### Finding a crystal with a given ionisation energy among films with (110) faces

Of 16 films with (110) faces, one was sought with an ionisation energy of 5.5 eV, within 0.2 eV. The ionisation energy was calculated candidate by candidate, using PBE0@PBE in GPAW 26.7.0. Geometry: relaxed with PBEsol prior to the calculations recorded here.

Known from previous calculations, the band gap of the candidates was as follows.

| candidate | crystal structure | film | band gap (eV) |
|---|---|---|---|
| Pb3TeSe2(110) | I4/mmm | 6.2 Å | 2.060 |
| BaZnF4(110) | Cmc2_1 | 12.1 Å | 7.769 |
| ZnSe(110) | zinc blende | 10.0 Å | 3.530 |
| C(110) | diamond | 6.3 Å, H-capped | 3.660 |
| MgO(110) | rock salt | 13.4 Å | 4.452 |
| GaAlN2(110) | P4/mmm | 14.5 Å | 2.668 |
| In2Si2O7(110) | C2/m | 15.6 Å | 4.914 |
| In2TeS(110) | Pmn2_1 | 7.8 Å | 1.919 |
| BAs(110) | zinc blende | 16.9 Å | 1.681 |
| SiGeO4(110) | C222_1 | 15.0 Å | 6.935 |
| HfSiO4(110) | I4_1/amd | 4.6 Å | 6.561 |
| In2BN3(110) | – | 11 Å, B at the surface | 1.384 |
| Cs2PtBr6(110) | Fm-3m | 3.8 Å | 3.701 |
| MgCdTe2(110) | I-42d | 9.1 Å | 3.423 |
| AlGaInSb2P(110) | C222_1 | 17.2 Å | 1.921 |
| SiGe(110) | zinc blende | 9.8 Å, H-capped | 2.316 |

Among films with (110) faces, a larger band gap had mostly gone with a higher ionisation energy in earlier results. The search was steered by this.

The search began with ZnSe(110). Result: 6.7 eV. Since the value was too high, the next candidate needed a smaller band gap. Pb3TeSe2(110), at 2.060 eV, was run and gave 4.9 eV. From a straight line through the last two points, the target lay at a band gap of about 2.550 eV. GaAlN2(110), at 2.668 eV, was the closest match left, and it gave 5.5 eV. Its result lay within the tolerance, so this was the crystal looked for. The search ended after three runs.